**Search over biaxial strain in the (001) plane for a specified minimum direct gap of GeO2 (C2/c)**

This entry records a search for the biaxial strain in the (001) plane at which GeO2 (C2/c) has a minimum direct gap of 3.441 eV, to within 0.006 eV. All runs use PBE in GPAW. Calculations could be carried out only at the following settings: -0.8, 0, +0.8 and +1.6 %.

A first calculation was made at 0 %. It gave 3.426 eV. The value falls short of the target, and one run alone does not indicate the direction. A second run at +1.6 % gave 3.338 eV. The direction taken was wrong. The next calculation, at −0.8 % on the other side, gave 3.458 eV. No available setting gives a result within the tolerance. The two settings on either side of the target of 3.441 eV are −0.8 % and 0 %, and the closer of them is 0 %, which gave 3.426 eV. Linear interpolation between their results indicates a setting of about −0.37 %.